Band gap of crystals that contain aluminium: locating a target value

Task: find, among 9 crystals that contain aluminium, a crystal whose band gap is 1.148 eV (tolerance 0.050 eV). Method: LDA, program: Quantum ESPRESSO, one candidate per run. The structures used here are those relaxed with PBEsol. The following table lists the mean atomic mass of the candidates, which is known beforehand.

| candidate | mean atomic mass (u) |
|---|---|
| AlIn2P3 (Cm) | 58 |
| Al3BAs2N2 (Pmm2) | 34 |
| CaZrAl2O6 (P4/mmm) | 28 |
| Al2Au (antifluorite) | 84 |
| Al4C3 (R-3m) | 21 |
| Al2GaAs2P (P3m1) | 51 |
| Al2GaSb2As (Cm) | 74 |
| Sr2AlPd2 (Fdd2) | 83 |
| AlGaIn8As10 (Pm) | 88 |

Earlier results for crystals that contain aluminium show that those with a higher mean atomic mass mostly have a smaller band gap. This guides the choice of the next candidate.

Al2Au is calculated first and gives 0.000 eV. The last result is too low, so the next candidate has a lower mean atomic mass: Al2GaAs2P, with 51 u. It gives 1.175 eV. The result is within the tolerance, so this is the crystal that was looked for.